Finding the pressure at which SiGe7 (Cm) reaches a target lattice parameter a

At what pressure is the lattice parameter a of SiGe7 (Cm) 14.777 Å, to within 0.010 Å? We find out with r2SCAN calculations in GPAW 26.7.0. Runs are possible only at 0, 1, 2 and 4 GPa.

The first try uses 0 GPa and yields 14.840 Å. The current result is too high. It is known that pressure usually shortens the lattice parameters. This points to 2 GPa, which gives 14.719 Å. A straight line through the last two results puts the target at roughly 1.0 GPa. At 1 GPa, the nearest setting available, the value is 14.777 Å. With this result inside the tolerance, the search ends. It takes three runs in all.